Crystals that contain scandium: search for a given band gap

To find which of 11 crystals that contain scandium reaches a band gap of 0.721 eV within 0.100 eV, we ran PBE calculations in VASP, one candidate at a time. From earlier calculations we had the following values of mean nearest-neighbour distance for the candidates.

| candidate | mean nearest-neighbour distance (Å) |
|---|---|
| Sc4GaN5 (I4/mmm) | 2.20 |
| NaLiSc4Au2O8 (P-1) | 2.03 |
| Sc3InN4 (Cmmm) | 2.26 |
| ScB2 (P6/mmm) | 2.05 |
| YScB2N4 (Cm) | 1.67 |
| ScInCu2 (Heusler) | 2.78 |
| MgScTlAg (F-43m) | 3.02 |
| LaScAl2O6 (I-42m) | 1.99 |
| Sc2PN (P4/mmm) | 2.48 |
| ScTaO4 (Pbcn) | 1.99 |
| LaScO3 (C2/m) | 2.17 |

We used a trend from earlier results for crystals that contain scandium: those with a larger mean nearest-neighbour distance mostly have a smaller band gap. A first calculation for LaScAl2O6 gave 3.058 eV. Since the result was too high, we chose Sc2PN, with a larger mean nearest-neighbour distance (2.48 Å). Its result was 0.000 eV. A linear estimate gave about 2.36 Å for the mean nearest-neighbour distance. The closest candidate left was Sc3InN4, with 2.26 Å, and it came out at 0.780 eV. So this was the crystal in question, found after three runs.